**Which biaxial strain in the (11-20) plane brings the mean nearest-neighbour distance of Ga7Sb3P4 (R3m) to a set value?**

At which biaxial strain in the (11-20) plane does the mean nearest-neighbour distance of Ga7Sb3P4 (R3m) reach 2.439 Å, within 0.002 Å? You answer this with r2SCAN calculations in VASP. For this task, you pick your runs from -1.5, -0.75, 0, +0.75 and +1.5 % and from nothing else.

You start at 0 % and obtain 2.429 Å. The current value is too low. From physics we know that stretching a crystal usually moves its atoms apart, so +1.5 % is the sensible next choice. It yields 2.447 Å. From a linear estimate, the target lies at about +0.83 %. You run the nearest setting, +0.75 %, which gives 2.438 Å. The value is within the tolerance, and the search ends after three runs.